## Searching crystals of three elements for a target mean nearest-neighbour distance

Goal of this workflow: among 11 crystals of three elements, find one whose mean nearest-neighbour distance is within 0.020 Å of 2.523 Å. The candidates are calculated one at a time in VASP at the optB88-vdW level.

The following table gives the mean atomic mass of each candidate, known before the search starts.

```
candidate  structure  mean atomic mass (u)
Hf2SeS3         P3m1                  88.7
ZrNb3N4        P-6m2                  53.2
KGa9Co2       P6/mmm                  65.4
Cd2PCl          P3m1                  72.8
BSbN2          P-6m2                  40.1
Pb2Bi2O7       Fd-3m                  85.9
Pb2SeS          R-3m                 131.4
LuRu2Si2      I4/mmm                  86.7
NbVN2          P-6m2                  43.0
Al3NiCu2      P4/mmm                  44.5
NiCu2Pt          R3m                  95.2
```

Among crystals of three elements, a higher mean atomic mass has mostly gone with a larger mean nearest-neighbour distance in earlier results, and the search uses this to choose candidates.

First up is Pb2Bi2O7. The calculation gives a mean nearest-neighbour distance of 2.251 Å.

That is too low, so we move to a crystal with a higher mean atomic mass: Pb2SeS, at 131.4 u. It gives 3.024 Å.

A linear estimate from the last two results points to a mean atomic mass of roughly 101.9 u. We take NiCu2Pt, at 95.2 u the nearest one left, and obtain 2.548 Å.

The last two results, joined by a straight line, point to a mean atomic mass near 93.3 u. Running Hf2SeS3, whose mean atomic mass of 88.7 u is the nearest among those left, gives 2.594 Å.

This did not go as the rule of thumb suggested: Hf2SeS3 took us further from the target, so there is more to it than the mean atomic mass. We need to come down, so we try LuRu2Si2, whose mean atomic mass of 86.7 u is lower. The calculation gives 2.527 Å.

Since the value is within the tolerance, this is the crystal the search was meant to find.